## Cd2TeSe (P3m1): in-plane stress controlled by biaxial strain in the (0001) plane

For Cd2TeSe (P3m1), the biaxial strain in the (0001) plane is sought at which the in-plane stress equals -2.2 GPa within 0.2 GPa. All runs use PBE in GPAW 26.7.0. Calculations are available only at the following settings: -3, -1.5, +1.5 and +3 %.

The first run, at +3 %, gives 2.0 GPa. The value so far is too high. Since more stretching needs more tensile stress, the next setting is -1.5 %, on the side this points to. It gives -1.1 GPa. The last two runs, joined by a straight line, point to roughly -3.1 %. -3 % is the closest setting available and yields -2.3 GPa. The search is complete after three runs, since the result lies within the tolerance.